Here the question is which of 14 crystals of the CdI2 type has a maximum zone-centre phonon frequency without LO shift of 454.5 cm⁻¹, within 10.0 cm⁻¹. To answer it, I calculate the maximum zone-centre phonon frequency without LO shift with MACE-MPA-0 in MACE, one crystal at a time. Earlier calculations give the mean nearest-neighbour distance of each candidate, listed in the table below.

```
candidate  mean nearest-neighbour distance (Å)
TaMo2                                    2.754
Zr2N                                     2.283
MnFe2                                    2.452
Ni2Pd                                    2.515
NbRe2                                    2.725
Co2Rh                                    2.508
CoCu2                                    2.518
Ta2Ag                                    2.698
CoNi2                                    2.482
BaPb2                                    3.271
SrSi2                                    2.673
MgSi2                                    2.532
PtTe2                                    2.723
Ta2C                                     2.194
```

I choose the next candidate using a trend from earlier results: in crystals of the CdI2 type, a larger mean nearest-neighbour distance mostly comes with a lower maximum zone-centre phonon frequency without LO shift. For PtTe2, the first crystal I calculate, the result is 160.2 cm⁻¹. That is too low, so I turn to a crystal with a smaller mean nearest-neighbour distance: Ta2C, whose mean nearest-neighbour distance is 2.194 Å. It gives 574.2 cm⁻¹. If I draw a straight line through the last two results, the target falls at a mean nearest-neighbour distance of about 2.347 Å. The closest remaining candidate is Zr2N, at 2.283 Å, and it yields 450.8 cm⁻¹. That matches the target of 454.5 cm⁻¹, and I stop after three runs.